Biaxial strain in its plane needed for a given band gap in MoS2 (single layer)

We look for the biaxial strain in its plane that brings the band gap of MoS2 (single layer) to 2.0 eV, within 0.1 eV, using HSE06 calculations in Quantum ESPRESSO. Before these calculations, each structure was relaxed with PBEsol. Runs are possible only at the following settings: -1.6, -0.8, 0, +0.8 and +1.6 %.

A first run at 0 % yields 2.3 eV. This is too high, and one run does not show which way to go. A second run at +0.8 % gives 2.2 eV. By a straight line through the last two points, the target lies at about +2.40 %. +1.6 % is nearest and gives 2.0 eV. That is within the tolerance. The search stops here, after three runs.